We searched for the biaxial strain in the (100) plane that brought the strain normal to the plane of Co2NiRuSi8 (C2/m) to −0.871 %, within 0.200 %, using PBEsol calculations performed with VASP 6.6.1. The grid of settings comprised -2, -1, +1 and +2 % only.

At −1 %, the initial calculation yielded 0.991 %. The value obtained so far was too high. Since a crystal that is stretched in a plane usually gets thinner across it, the next run used +1 %, which gave −0.912 %.

The value was within the tolerance, and the search was complete after two runs. Interpolation between the runs placed exactly −0.871 % at about +0.96 %.